There are 10 crystals of the Cu3Au type to choose from. We want one with a maximum atomic spin moment of 3.472 μB, give or take 0.200 μB. We calculate one candidate at a time with r2SCAN in VASP. The table below lists the volume per atom of each candidate. These values come from earlier calculations.

| candidate | volume per atom (Å³) |
|---|---|
| MnAu3 | 17.2 |
| MnCu3 | 12.5 |
| EuSn3 | 26.7 |
| GdPt3 | 17.5 |
| FeCo3 | 11.1 |
| FePd3 | 14.4 |
| Mn3Si | 12.6 |
| MnAg3 | 17.1 |
| CoNi3 | 10.6 |
| GdSn3 | 26.0 |

I used a trend from earlier results for crystals of the Cu3Au type. In these, a larger volume per atom mostly comes with a larger maximum atomic spin moment.

For EuSn3, the first candidate, we get 6.485 μB.

Since the result is too high, we look for a smaller volume per atom. MnAu3 has 17.2 Å³. Its result is 4.370 μB.

Fitting a straight line to the last two results, we expect the target at a volume per atom of about 13.2 Å³. The best match left is Mn3Si, with 12.6 Å³. This gives 2.942 μB.

The last two results give a linear estimate of about 14.3 Å³ for the volume per atom. Among those left, FePd3 is nearest, at 14.4 Å³. It gives 3.512 μB.

That matches the target of 3.472 μB within the tolerance. The search ends with this crystal.